Calculations with GLLB-SC, carried out in GPAW, were used to determine the pressure at which the band gap of ZrHfSi2O8 (I-4m2) equals 8.79 eV within 0.02 eV. All calculations start from structures previously relaxed with PBEsol. Calculations are available only at the following settings: 0, 5, 10, 15 and 20 GPa.

The run at 0 GPa, the first of the series, gives 8.32 eV. A value that is too low at the outermost setting leaves only one direction open. This was the outcome of the first run, and the search continued with 5 GPa, which gave 8.46 eV. A straight line through the last two runs reaches the target at about 16.8 GPa. The nearest available setting is 15 GPa, which gives 8.70 eV. From the last two points, a linear estimate puts the target at roughly 18.8 GPa. The nearest setting is 20 GPa, where the result is 8.80 eV. The target is reached at 20 GPa, where the result is 8.80 eV, after four runs.

For reference, every run described above is collected in the table below, in chronological order.

```
pressure (GPa)  band gap (eV)
0                        8.32
5                        8.46
15                       8.70
20                       8.80
```